Which pressure brings the density of KSi2BO6 (P2_12_12_1) to 2.884 g/cm³? We accept anything within 0.009 g/cm³. To find out, we run PET-OMAD-S+D3(BJ) in UPET. Nothing between the listed points is computed. The available settings are 0, 1.5, 3 and 4.5 GPa.

We start at 0 GPa. The result is 2.810 g/cm³. The value came out too low. What we know is that pressure raises the density. So 3 GPa is the sensible next step. It gives 2.942 g/cm³. The last two runs define a straight line. That line reaches the target around 1.7 GPa. So we go to 1.5 GPa, which gives 2.879 g/cm³. That result falls inside the tolerance. The search ends here, with three runs in total.